Finding the share of C replaced by B at which Ta3NbC2 (P2/m) reaches a given lattice parameter a

We want to find the share of C replaced by B that brings the lattice parameter a of Ta3NbC2 (P2/m) to 5.428 Å, with a tolerance of 0.001 Å, using PET-OMat-S calculations in UPET. The setting cannot be varied freely here, because results can be obtained at 0, 6.25, 12.5 and 25 % and at no other values.

The first run, at 6.25 %, gives 5.414 Å. This is too low, and a single run does not tell us which way to go, so we make a second run at 25 %. It gives 5.428 Å. Since this is close enough to the target of 5.428 Å, no further runs are needed.